We want the biaxial strain in the (110) plane at which LaGdAg4Sn4 (P4mm) has a volume per atom of 24.66 Å³, to within 0.03 Å³, and we find it with SevenNet-0 calculations in SevenNet. Results can be obtained for -1, 0, +1 and +2 % and nothing in between.

We start at 0 % and get 24.74 Å³.

With the current value too high, we can use a simple physical fact. Stretching a crystal usually gives it more volume. Following this, the search moves to -1 % and obtains 24.61 Å³.

Neither -1 % nor 0 % works. These neighbouring settings give results on either side of the target of 24.66 Å³, but both fall outside the tolerance. The best we can do is -1 %, which gives 24.61 Å³, while a straight line between the two results crosses the target at about -0.6 %.